### Biaxial strain in its plane needed for a given mean nearest-neighbour distance in WMoTe4 (single layer)

The aim is to find the biaxial strain in its plane at which WMoTe4 (single layer) has a mean nearest-neighbour distance of 2.706 Å, within 0.002 Å. Method: Stillinger-Weber in LAMMPS. Runs are possible only at the following settings: -1.6, -0.8, 0, +0.8 and +1.6 %.

The first run, at 0 %, gives 2.730 Å. So far the result is too high. Because stretching a crystal usually moves its atoms apart, the search moves to -1.6 %, which gives 2.705 Å.

That result is close enough to 2.706 Å. The search stops after two runs. An interpolation between the runs gives about -1.536 % for exactly 2.706 Å.